## Search over biaxial strain in the (001) plane for a target effective hole mass of ZrTiN2O (Cc)

It is to be determined at which biaxial strain in the (001) plane the effective hole mass of ZrTiN2O (Cc) is 1.432 mₑ, with a tolerance of 0.010 mₑ. LDA calculations in CP2K 2026.2 are used for this. The crystal structures had been relaxed with PBE before these calculations were made. The runs are limited to -3, -2, -1 and 0 %, and no other settings can be calculated.

A first run was made at −3 %, giving 1.718 mₑ. The first run was made at an end of the available range, and the value obtained was too high. Only settings on one side therefore remain, and −1 % is used next. A value of 1.509 mₑ is obtained. The linear estimate based on the last two runs is about −0.3 %. Since 0 % is the nearest available setting, it was chosen, giving 1.438 mₑ. As the target is reached within the tolerance, the search is stopped. Three runs were made in all.